This section looks for the thickness of a film with (11-20) faces at which ZrNbN2 (P-6m2) has a mean nearest-neighbour distance of 2.1458 Å. A deviation of 0.0050 Å is allowed. The calculations use PET-OMat-S in UPET. Runs are possible only at the following settings: 4.6, 6.1, 7.7 and 9.2 Å.

The first calculation is at 4.6 Å. The result is 2.0732 Å. The first result, taken at the outermost setting, was under the target. The search can only move one way from there, so 7.7 Å followed, giving 2.1468 Å. This is within the tolerance. The search is complete.